**Determination of the pressure at which BP (zinc blende) attains a prescribed elastic constant C12**

The aim is to find the pressure that brings the elastic constant C12 of BP (zinc blende) to 113 GPa, within 3 GPa. This is done by a sequence of calculations with PBEsol in Quantum ESPRESSO 7.5. The settings open to calculation are restricted to 0, 5, 10 and 20 GPa.

The first run, at 0 GPa, gives 81 GPa. A value that is too low was obtained in the first run, which used the end point of the range of settings. The remaining settings all lie on one side of it, and 5 GPa is taken next. It gives 98 GPa. A linear estimate from the last two runs places the target at about 9.4 GPa. The run is therefore made at 10 GPa, the nearest available setting, and yields 114 GPa. The tolerance is thereby met, and no further runs are needed.